# Biaxial strain in the (010) plane required for a target in-plane stress in AlGa2InO6 (Cm)

For AlGa2InO6 (Cm), the biaxial strain in the (010) plane giving an in-plane stress of 4.1 GPa, within 0.4 GPa, is located through SevenNet-l3i5 calculations in SevenNet 0.13.0. Calculations can be set up at -1.5, -0.75, +0.75 and +1.5 % and at no other settings.

At −0.75 %, the result is −2.2 GPa. The value is too low. Since more stretching needs more tensile stress, the next run uses +0.75 %, which gives 2.2 GPa.

A straight line through the last two runs reaches the target near +1.40 %. The nearest available setting, +1.5 %, gives 4.2 GPa. With this result inside the tolerance, the search ends. It took three runs.